The task: find the biaxial strain in the (0001) plane at which HfFe2MoSb2 (R3m) has a mean nearest-neighbour distance of 2.4783 Å, to within 0.0006 Å. Each run is a PBEsol calculation in VASP 6.6.1. Keep in mind that runs can be done at 0, +0.5, +1 and +1.5 % and nowhere in between.

Start with 0 %: the result is 2.4804 Å.

The first result, taken at an end of the range, was too high. That leaves settings on one side only, so we go on with +0.5 %, which yields 2.4784 Å.

The result is within the tolerance, so no more runs are needed. The search took two runs.